We want the biaxial strain in the (001) plane at which the volume per atom of GeBr4 (P-43m) reaches 36.777 Å³, within 0.100 Å³, and we find it with rev-vdW-DF2 calculations in VASP 6.6.1. The settings we can actually compute are 0, +1.5, +3 and +4.5 %, and that is the full list.

Running first at 0 %, we get 35.064 Å³. Right now we are too low. Here the physics helps: stretching a crystal usually gives it more volume. That points us to +3 %, which gives 36.796 Å³. Close enough: the result sits within the tolerance, so the search ends here. Interpolating between our runs, exactly 36.777 Å³ lies at about +2.97 %.